**Selecting a crystal with a prescribed bulk modulus from crystals that contain oxygen**

Which of 13 crystals that contain oxygen has a bulk modulus of 152 GPa, within 5 GPa? The bulk modulus is calculated with MACE-MPA-0 in MACE 0.3.16 for one candidate at a time. The formation energy of the candidates, as obtained in earlier calculations, is summarised in the following table.

| candidate | structure | formation energy (eV/atom) |
|---|---|---|
| Zr3Si4SnS2O14 | Pm | −2.64 |
| Sc4Sb2O | I4/mmm | −1.46 |
| Ba2SiGeO6 | P2_1 | −2.78 |
| LiGeNO | Pca2_1 | −1.26 |
| LuY2ScO6 | R3 | −3.71 |
| Hf2ZnCdO6 | R3 | −2.71 |
| ScAsO4 | Cmmm | −2.28 |
| Rb2Li2Br2O | I4/mmm | −1.57 |
| NaCu3O2 | R-3m | −0.73 |
| ZnSnO2 | C2/m | −1.19 |
| Y2ScAlO6 | Cm | −3.41 |
| Zr2Hf2GeO10 | R-3m | −3.08 |
| CaZr2PbO6 | Cmmm | −2.95 |

For crystals that contain oxygen, earlier results indicate that the formation energy and the bulk modulus mostly move in opposite directions: a higher formation energy tends to accompany a smaller value of bulk modulus. The choice of candidates follows this.

The search starts with Hf2ZnCdO6, whose bulk modulus comes out as 142 GPa.

Because the result is too low, CaZr2PbO6 is calculated next. Its formation energy of −2.95 eV/atom is lower, and it yields 150 GPa.

This crystal fulfils the condition, which concludes the search.